# Finding a crystal with a set ionisation energy among films with (110) faces that contain oxygen

Using HSE06@PBE in GPAW, we calculate the ionisation energy of 15 films with (110) faces that contain oxygen one by one until a value of 7.753 eV, within 0.200 eV, turns up. All structures used here come from a prior relaxation with LDA.

For each candidate, the band gap from earlier calculations is listed here.

| candidate | crystal structure | film | band gap (eV) |
|---|---|---|---|
| NbBO4(110) | I4_1/amd | 8.7 Å | 4.855 |
| ZrHfO4(110) | I4_1/a | 5.3 Å | 4.700 |
| MgO(110) | zinc blende | 8.0 Å | 4.488 |
| ZrO2(110) | I4_1/amd | 4.2 Å | 4.768 |
| MgCd3O4(110) | – | 14 Å, Mg at the surface | 1.478 |
| Si6PN5O3(110) | – | 14 Å, P at the surface | 2.922 |
| SrO(110) | rock salt | 5.4 Å | 2.471 |
| Ta2O5(110) | Cmmm | 7.3 Å | 4.674 |
| Si2N2O(110) | – | 14 Å, N at the surface | 5.284 |
| MgZnO2(110) | P4/mmm | 6.3 Å | 3.025 |
| CdO(110) | – | 14 Å, Cd at the surface | 1.018 |
| Mg3Cd2O5(110) | – | 8 Å, Cd at the surface | 2.364 |
| SiO2(110) | C222_1 | 4.3 Å | 7.466 |
| CsKO(110) | half-Heusler | 4.7 Å | 2.279 |
| CaO(110) | rock salt | 13.3 Å | 3.654 |

Earlier results for films with (110) faces that contain oxygen show that those with a larger band gap mostly have a higher ionisation energy. We use this to guide the choice.

We start with Si6PN5O3(110). Its ionisation energy comes out as 6.420 eV.

That's too low, so next is a crystal with a larger band gap: MgO(110), at 4.488 eV. It gives 6.788 eV.

Because the result is too low, NbBO4(110) is calculated next. Its band gap of 4.855 eV is larger, and it yields 9.076 eV.

The last value is too high. A smaller band gap points to Ta2O5(110), at 4.674 eV, which gives 7.791 eV.

That matches the target within the tolerance. This crystal is the one we were looking for.